Locating a crystal with a specified substitution energy among point defects in crystals that contain ruthenium

This search aimed to find, among 15 point defects in crystals that contain ruthenium, one whose substitution energy came within 0.200 eV of 2.182 eV. Each candidate was calculated in turn with r2SCAN using VASP 6.6.1. Values of the distance to the site's neighbours for all candidates came from earlier calculations and are shown below.

| candidate | crystal structure | defect | mean distance to neighbours (Å) |
|---|---|---|---|
| CaRuO3 | P6_322 | Y-doped, cell of 30 atoms | 2.2949 |
| AlRu2Mo | Heusler | Ga-doped, cell of 32 atoms | 2.6397 |
| Ti2TaNbRu4 | R-3m | Zr-doped, cell of 32 atoms | 2.7395 |
| Ru4AsP | P4mm | Zn-doped, cell of 24 atoms | 2.6202 |
| Al4CoPtRu2 | P4/mmm | Fe-doped, cell of 32 atoms | 2.5572 |
| RuB2 | Pmmn | Mn-doped, cell of 24 atoms | 2.1290 |
| MnRu2Sb | Heusler | Cr-doped, cell of 32 atoms | 2.6502 |
| Al2Ru | I4/mmm | Cd-doped, cell of 48 atoms | 2.8458 |
| Ir3RuO8 | Cmmm | In-doped, cell of 24 atoms | 2.0973 |
| IrRu | R-3m | Ni-doped, cell of 32 atoms | 2.6905 |
| RuBiO3 | R3c | Pb-doped, cell of 30 atoms | 2.5692 |
| NiRuGe2 | Pmn2_1 | Ir-doped, cell of 32 atoms | 2.4980 |
| RuO2 | P4_2/mnm | Nb-doped, cell of 24 atoms | 1.9847 |
| Al7CuRu8 | I4/mmm | In-doped, cell of 32 atoms | 2.6587 |
| Ru | hcp | Sb-doped, cell of 36 atoms | 2.7515 |

Previous results for point defects in crystals that contain ruthenium indicated that the distance to the site's neighbours and the substitution energy mostly rose together, with a larger distance to the site's neighbours usually meaning a higher substitution energy. This informed the selection.

For the first candidate, Ir-doped NiRuGe2, the calculation gave a substitution energy of 0.020 eV.

To bring the value up, the search moved to a larger distance to the site's neighbours: Cd-doped Al2Ru, with 2.8458 Å, gave 2.271 eV.

This was the crystal that had been sought, and the search ended there.